Suppose we need the density of PtRu3 (R-3m) to be 15.31 g/cm³, within 0.02 g/cm³. We find the strain along [1-100] under uniaxial stress that achieves this by calculating with PBEsol in VASP 6.6.1 at one setting after another. Runs were not possible at arbitrary settings. We could use -4.5, -3, -1.5 and 0 % and no others.

We begin at 0 % and obtain 15.02 g/cm³. The result so far is too low. Since stretching a crystal usually lowers its density, the next setting should lie on the side that corrects this, so we ran −3 %, which gave 15.25 g/cm³. We are closer but not there yet. Continuing in the same direction to −4.5 %, we find 15.35 g/cm³. We were not able to reach the target within the tolerance. It lies between the results for −4.5 % and −3 %, two neighbouring settings, and no setting exists between them. The best we can report is −4.5 %, with 15.35 g/cm³. A linear estimate places the target of 15.31 g/cm³ at about −3.9 %.

The table below lists every run described above, in the order in which it was made.

```
strain (%)  density (g/cm³)
0                     15.02
−3                    15.25
−4.5                  15.35
```